For 13 crystals that contain cobalt, the density of states near the Fermi level is computed candidate by candidate with PBEsol in Quantum ESPRESSO 7.5 until one reaches 0.73 states/eV per atom within 0.03 states/eV per atom. For guidance, the already known mean atomic mass of the candidates is tabulated below.

| candidate | structure | mean atomic mass (u) |
|---|---|---|
| Fe3Co2Ni | P-3m1 | 57 |
| Al6CoIr3 | P3m1 | 80 |
| AlCoNi6 | P4/mmm | 55 |
| CoCuAg2 | Ama2 | 85 |
| Co2AgIr | Pmmm | 104 |
| LiCoAs | P4/nmm | 47 |
| AlCo2AgO4 | C2/m | 40 |
| FeCoB2 | Imma | 34 |
| Cd2Co3O5 | I-4m2 | 48 |
| Co3NiRu3 | R3m | 77 |
| ZrCoN2 | R-3m | 45 |
| CoRu2 | P6_3/mmc | 87 |
| ZrTiCoSi2 | I-4m2 | 51 |

For crystals that contain cobalt, a higher density of states near the Fermi level is mostly found together with a higher mean atomic mass, according to earlier results. Candidates are chosen accordingly.

For ZrCoN2, the first candidate, the calculated density of states near the Fermi level is 0.64 states/eV per atom. The last value lies below the target. Moving to a higher mean atomic mass, ZrTiCoSi2 (51 u) is calculated, and 0.94 states/eV per atom is obtained. Assuming a straight line through the last two results, the target lies at a mean atomic mass of about 47 u. LiCoAs (47 u) is closest and yields 0.72 states/eV per atom. This crystal is therefore identified as the one sought, and no further candidates are examined.